At what share of Se replaced by S does the lattice parameter a of TaCu3Se4 (P-43m) come to 5.471 Å, give or take 0.008 Å? This search answers the question with PBEsol calculations run in VASP. Runs are available at 0, 25, 50, 75 and 100 % and at no other settings.

We begin at 50 % and obtain 5.518 Å. The result is higher than wanted. Which way to move is not yet known from one run, so the next calculation is at 100 %. It gives 5.436 Å.

A straight line through the last two runs reaches the target at about 79 %. The nearest available setting is 75 %, which gives 5.476 Å. This is within the tolerance, so the search is complete.